### Finding the thickness of a film with (10-10) faces that gives Sc2VN3 (P-3m1) a chosen mean nearest-neighbour distance

The aim is to find the thickness of a film with (10-10) faces for which Sc2VN3 (P-3m1) has a mean nearest-neighbour distance of 1.985 Å, with a tolerance of 0.004 Å. Each run is a calculation with PET-MAD-S 1.6 in UPET. Keep in mind that runs exist for 5.3, 8, 10.7 and 13.3 Å only.

A first calculation at 13.3 Å yields 2.069 Å. With the first run at the edge of the range and its value too high, there is just one direction left. We continue with 8 Å and obtain 2.030 Å. We are closer but not yet there, so the next run goes further, to 5.3 Å, and gives 1.985 Å. That is close enough to the target of 1.985 Å, and the search ends after three runs.